Target: a surface energy of 0.49 J/m², within 0.04 J/m², for one of 10 films that contain antimony. Calculations are done one at a time with r2SCAN in VASP. The table below gives the mean nearest-neighbour distance of the candidates as found in earlier calculations.

```
candidate,crystal structure,film,mean nearest-neighbour distance (Å)
GaAlSb2(010),Pmc2_1,22.5 Å,2.65
In3SbAsP(010),Cm,6.6 Å,2.61
Al4SbAs2P(11-20),P3m1,8.2 Å,2.42
GaSb(10-10),wurtzite,11.2 Å,2.62
Ga2SbAs(11-20),P3m1,8.3 Å,2.48
SbO2(001),C2/c,14.3 Å,2.00
B3SbAs2(010),Imm2,5.2 Å,2.10
BSb(110),zinc blende,7.4 Å,2.24
VGe2Sb(11-20),R3m,5.5 Å,2.51
Ga3Sb2As(010),Imm2,19.0 Å,2.52
```

Guide for the choice: in earlier results for films that contain antimony, a larger mean nearest-neighbour distance mostly comes with a lower surface energy.

For Al4SbAs2P(11-20), taken first, the surface energy is 0.65 J/m². The result is above target. Next comes Ga2SbAs(11-20), whose mean nearest-neighbour distance is larger at 2.48 Å, and it gives 0.47 J/m². It meets the target of 0.49 J/m². This is the crystal sought.